## SiPbAsP (R3m): the pressure required for a prescribed mean nearest-neighbour distance

We sought the pressure at which the mean nearest-neighbour distance of SiPbAsP (R3m) reaches 2.447 Å, within 0.003 Å, using rev-vdW-DF2 calculations in VASP. Runs can be carried out only at 0, 2, 4 and 8 GPa, with no intermediate settings.

The first run, at 2 GPa, gives 2.427 Å.

So far the value is too low. It is known that pressure usually brings the atoms closer together, and the search therefore continues with 0 GPa, for which we obtain 2.445 Å. The value is within the tolerance, which ends the search.